## Finding the share of Al replaced by Ga that gives AlN (zinc blende) a chosen density

At what share of Al replaced by Ga does the density of AlN (zinc blende) come to 5.3 g/cm³, within 0.1 g/cm³? To answer this, we carried out PBE calculations with VASP. Runs could be performed only at 0, 25, 50, 75 and 100 %.

At 100 %, the first calculation yields 5.9 g/cm³. Because the first run was made at an extreme setting and its value came out too high, the search can move in one direction only. With 75 %, the result is 5.3 g/cm³. This value is close enough to the target of 5.3 g/cm³, and no further runs are needed.